The question for this part of the work was which of 11 crystals of space group C2/m reaches a minimum direct gap of 1.1 eV, within 0.1 eV. We answered it with r2SCAN calculations in VASP 6.6.1, one candidate after another. The mean nearest-neighbour distance of each candidate is known from earlier calculations and is listed in the table below.

```
candidate   mean nearest-neighbour distance (Å)
Pb8TeSe7                                   3.09
ZrTiS4                                     2.41
ZrSi3O8                                    1.80
Sr2HfTiO6                                  2.10
AlGa2Cu3O6                                 1.88
Cd2As2O7                                   1.79
In2Si2O7                                   1.72
La2ScAlO6                                  2.02
Pb4Te3S                                    3.12
ScIn2BN4                                   2.06
SiGe2                                      2.39
```

Since earlier work on crystals of space group C2/m found that a larger mean nearest-neighbour distance usually accompanies a smaller minimum direct gap, the candidates were chosen with this in mind. Our starting point was In2Si2O7, for which the calculation gave 3.6 eV. The result was too high. We therefore chose a candidate with a larger mean nearest-neighbour distance, ZrTiS4 with 2.41 Å, and obtained 1.1 eV. With this result the sought crystal had been found, and no further candidates were examined.